## Screening of crystals of space group P-43m that contain carbon for a target shear modulus

It is to be found which of 9 crystals of space group P-43m that contain carbon reaches a shear modulus of 118.9 GPa to within 7.0 GPa. For this, GFN1-xTB calculations in tblite 0.8.0 are run on one candidate at a time. Below, the candidates are listed together with their volume per atom, known from earlier calculations.

```
candidate  volume per atom (Å³)
Ge3C5                     10.36
SiGe3C4                   12.07
SiC7                       6.96
Si3C5                      9.65
Si3SnC4                   11.70
GeC7                       7.13
Ti3SiC4                   11.60
Si3PbC4                   12.42
Si3GeC4                   11.50
```

For crystals of space group P-43m that contain carbon, it is known from earlier results that a larger volume per atom mostly goes with a lower shear modulus. Candidates are chosen with this in mind.

A first calculation was made for Si3C5, giving 172.0 GPa. That is too high, so the next candidate should have a larger volume per atom: Si3GeC4, with a volume per atom of 11.50 Å³. It gives 130.3 GPa. A straight line through the last two results puts the target at a volume per atom of about 12.01 Å³. Of the remaining candidates, SiGe3C4 comes nearest (12.07 Å³), and it gave 116.1 GPa. This crystal is therefore taken to be the one sought, and the search is concluded after three runs.